Target: lattice parameter a = 7.554 Å ± 0.080 Å. Candidates: 10 crystals of space group R32 that contain bismuth. Method: PBEsol in the unnamed code, one candidate per run. The following table gives the known mean atomic mass of all candidates.

| candidate | mean atomic mass (u) |
|---|---|
| LaAl2BiO6 | 50 |
| In5Au6Bi | 164 |
| LaIn2BiO6 | 67 |
| CrBiO3 | 62 |
| LaFe2BiO6 | 56 |
| LaSc2BiO6 | 53 |
| Ti3Nb3Bi2 | 105 |
| InAu6Bi5 | 195 |
| GaBiO3 | 65 |
| NaLiBi2O6 | 54 |

Earlier results for crystals of space group R32 that contain bismuth show that those with a higher mean atomic mass mostly have a larger lattice parameter a. This guides the choice of the next candidate.

Starting with CrBiO3, the calculated lattice parameter a is 5.607 Å.

Since the value lies below the target, In5Au6Bi is chosen for its higher mean atomic mass of 164 u. It yields 7.499 Å.

This is the crystal sought. The search is complete after two runs.